**A target minimum direct gap among crystals that contain potassium**

Here the target is a minimum direct gap of 5.045 eV, within 0.200 eV. There are 9 crystals that contain potassium to choose from. We work through them one at a time with r2SCAN+D4 in VASP.

Each candidate's mean nearest-neighbour distance is already known from earlier work. Here they are.

| candidate | mean nearest-neighbour distance (Å) |
|---|---|
| KCaF3 (cubic perovskite) | 2.393 |
| KBr (rock salt) | 3.290 |
| KN3 (R-3m) | 1.593 |
| CsKTe (half-Heusler) | 3.728 |
| K2O (antifluorite) | 2.750 |
| KBr (P6_3/mmc) | 3.230 |
| K3NaTe2O6 (P-3) | 2.138 |
| KMgSb (P4/nmm) | 3.147 |
| CsKH2F4 (I422) | 1.590 |

Earlier results for crystals that contain potassium show a pattern. Those with a larger mean nearest-neighbour distance mostly have a smaller minimum direct gap. This guides our choice.

1. We begin with KMgSb. It gives 1.735 eV.
2. That is too low. So we pick a crystal with a smaller mean nearest-neighbour distance: KN3, whose mean nearest-neighbour distance is 1.593 Å. It gives 4.974 eV.

The search ends here. This crystal is the one.